We have 10 crystals of space group Amm2 and want one with an effective electron mass of 0.363 mₑ, give or take 0.020 mₑ. The effective electron mass is calculated with PBEsol, using VASP 6.6.1, for one crystal at a time. The table below lists the band gap of each candidate, taken from earlier calculations.

```
candidate   band gap (eV)
Zr2HfSiO8           3.447
MgTiGeO5            2.695
KSnI2Br             0.387
K2PdBr3Cl           1.194
NaLiB2F8            8.104
Zr2HfGeO8           2.486
Al8As5P3            1.245
Zr2HfSnO8           2.867
Li8ZrSnO8           3.215
Ca8Bi3AsO2          0.880
```

Earlier results for crystals of space group Amm2 show that those with a larger band gap mostly have a larger effective electron mass. We use this to guide the choice.

Our first calculation is for Zr2HfGeO8, with a result of 0.604 mₑ.

The result is above the target, so the next candidate should have a smaller band gap. We take KSnI2Br, whose band gap is 0.387 eV, and get 0.107 mₑ.

The linear estimate gives a band gap of about 1.468 eV. The nearest candidate left is Al8As5P3, whose band gap is 1.245 eV, and its result is 0.310 mₑ.

After three runs, the search ends without a match. The results so far, together with the rule that guided the search, place the wanted crystal at a band gap between 1.245 eV and 2.486 eV, but none of the untried candidates falls in that range. The closest result was that of Al8As5P3, at 0.310 mₑ.